Here the goal is a lattice parameter b of 2.893 Å for TaNbN2 (Pmm2), within 0.002 Å, and the setting to vary is pressure. All runs use LDA in GPAW 26.7.0. Settings other than 0, 5, 10 and 15 GPa could not be run, so only those values are covered.

Starting at 10 GPa, the result is 2.882 Å. So far the result is too low, and pressure usually shortens the lattice parameters. That points to 0 GPa, and running it gave 2.908 Å. From a linear estimate through the last two runs, the target should be near 5.8 GPa. The closest available setting, 5 GPa, gives 2.894 Å. Close enough: the result is within tolerance, and three runs were needed in total.